Here is the search for an estimated Vickers hardness of 6.55 GPa, within 0.10 GPa, among 8 crystals of space group I-4m2 that contain arsenic. Each candidate was calculated in turn with LDA in SIESTA 5.4.2.

Earlier calculations already give the mean nearest-neighbour distance of every candidate, listed below.

```
candidate	mean nearest-neighbour distance (Å)
Al3As2P	2.41
Al2InAs3	2.48
Ga3As2P	2.40
AlGa2As3	2.44
AlIn2As3	2.54
Ga3AsN2	2.06
In3As2P	2.59
In3AsN2	2.26
```

Among crystals of space group I-4m2 that contain arsenic, a larger mean nearest-neighbour distance has mostly gone with a lower estimated Vickers hardness in earlier results. That steered which candidate I picked next. In3As2P came first and gave 4.48 GPa. The value was below the target. Going to a smaller mean nearest-neighbour distance meant Ga3As2P, at 2.40 Å, which gave 7.26 GPa. A linear estimate from the last two results gives a mean nearest-neighbour distance of about 2.45 Å. The nearest candidate still left was AlGa2As3 (2.44 Å), which gave 6.53 GPa. That matches the target of 6.55 GPa, so the search among the crystals ended here after three runs.